Calculations with TM in VASP determine at which share of Pt replaced by Zr the density of states near the Fermi level of PtSi (Pnma) reaches 0.384 states/eV per atom within 0.010 states/eV per atom. All crystal structures were relaxed beforehand with r2SCAN. Calculations are available only at 0, 6.25, 12.5 and 25 %.

At 6.25 %, the first run yields 0.302 states/eV per atom. The value is too low. Since a single run gives no direction, a second run follows at 25 %, giving 0.476 states/eV per atom. From a straight line through the last two results, the target lies at about 15.1 %. We run at 12.5 %, the nearest setting available, and obtain 0.385 states/eV per atom. This meets the target within tolerance, which ends the search.